Let's find which of 11 crystals that contain antimony reaches a longitudinal speed of sound of 4.4 km/s, within 0.1 km/s. The longitudinal speed of sound of each candidate comes from PET-OMAD-S in UPET, one at a time. From earlier calculations, we already know the mean nearest-neighbour distance of each candidate:

| candidate | mean nearest-neighbour distance (Å) |
|---|---|
| Mg3Sb2 (P-3m1) | 2.8719 |
| Al5In3Sb2As2P4 (Cm) | 2.4554 |
| LaAuSb2 (P4/nmm) | 3.0341 |
| AlInSbAs (P3m1) | 2.5603 |
| Ca2MgCd3Sb4 (Cm) | 2.9173 |
| Mg4Ag4SbAs3 (P-43m) | 2.6984 |
| Al5SbAs3P (Cm) | 2.4443 |
| Al8Bi2Sb3As3 (Fmm2) | 2.5537 |
| AlGa2Sb3 (P3m1) | 2.6489 |
| Al3SbAs3P (Pm) | 2.4582 |
| Ga4SbAsP2 (Pm) | 2.4083 |

The choice is guided by earlier results for crystals that contain antimony, in which a larger mean nearest-neighbour distance mostly came with a lower longitudinal speed of sound. We start with Ga4SbAsP2, and its longitudinal speed of sound comes out at 4.8 km/s. The value is above the target, so we move to Al8Bi2Sb3As3, with its larger mean nearest-neighbour distance of 2.5537 Å. It gives 4.4 km/s. That is within the tolerance, so this crystal is the one we were looking for, found after two runs.